The aim is to find the shear strain between [11-20] and [0001] at which the mean nearest-neighbour distance of SbAs (R3m) reaches 2.7171 Å, to within 0.0005 Å. The mean nearest-neighbour distance is calculated with r2SCAN+D3(BJ) in VASP. Calculations are available only at the following settings: 0, +1.5, +3 and +4.5 %.

Starting at 0 %, the result is 2.7231 Å. The search proceeds to +1.5 % and obtains 2.7202 Å. This follows from the first run, made at the edge of the range, having returned too high a value, which left only one side to explore.

A linear estimate based on the last two runs gives about +3.1 %. Taking the nearest available setting, +3 %, the result is 2.7172 Å. This value is acceptable, being within the tolerance, and the search concludes with three runs in all.